**Screening crystals that contain hafnium for a chosen maximum zone-centre phonon frequency without LO shift**

Which of these 15 crystals that contain hafnium has a maximum zone-centre phonon frequency without LO shift of 588.5 cm⁻¹, within 20.0 cm⁻¹? To answer that, the candidates were calculated one at a time with MACE-MPA-0 in MACE.

Before starting, we already had the mean atomic mass for all candidates, given in the following table.

| candidate | structure | mean atomic mass (u) |
|---|---|---|
| HfTa2Si6 | C222 | 78.77 |
| HfCr2N3 | I4/mmm | 54.08 |
| HfSi2GeO8 | P-1 | 36.27 |
| Hf5NbC6 | C2/m | 88.12 |
| Hf2Ti2TaN5 | Imm2 | 70.37 |
| Hf2Ta3N5 | R-3m | 96.99 |
| HfSiGePbO8 | P2 | 51.20 |
| HfNbSi2Ge2 | C2 | 78.80 |
| HfTiCN | R-3m | 63.09 |
| HfTi2Nb2N5 | R3m | 53.01 |
| HfTa3Nb2N6 | P3m1 | 82.60 |
| HfZn3 | I4/mmm | 93.66 |
| Mg2HfSnO6 | P4/mmm | 44.18 |
| KLaHf2O6 | P4/mmm | 63.10 |
| ZrHfSi2 | Pmc2_1 | 81.47 |

Among crystals that contain hafnium, a higher mean atomic mass has mostly gone with a lower maximum zone-centre phonon frequency without LO shift in earlier results. I used that to guide the choice.

I started with Mg2HfSnO6, which gives 849.5 cm⁻¹. That is too high, so the next candidate should have a higher mean atomic mass: Hf2Ti2TaN5, with a mean atomic mass of 70.37 u. It gives 524.2 cm⁻¹. A straight line through the last two results puts the target at a mean atomic mass of about 65.19 u. Of the crystals left, KLaHf2O6 comes nearest (63.10 u), and it gives 768.9 cm⁻¹. So the search ends here with no hit. It is worth seeing how that conclusion is reached. The results and the guiding rule together say the wanted crystal should have a mean atomic mass between 63.10 u and 70.37 u, and when I checked the candidates we had not run yet, none of them fell between those values. The closest result was Hf2Ti2TaN5's, at 524.2 cm⁻¹.